Tuning the density of Mg2ZnC3N6 (C2/m) by varying the pressure

The aim was a density of 3.546 g/cm³ for Mg2ZnC3N6 (C2/m), within 0.020 g/cm³, by varying the pressure. Calculations used HSEsol in the unnamed plane-wave code. Only 0, 4, 8 and 16 GPa are available as settings for the runs.

At 0 GPa, the result is 3.060 g/cm³. It is known that pressure raises the density. The result so far was too low, so the next setting was 4 GPa. This gave 3.172 g/cm³. A straight line through the last two runs points to about 17.4 GPa. The run at 16 GPa, the nearest setting, gives 3.546 g/cm³. This meets the target within the tolerance. The search required three runs.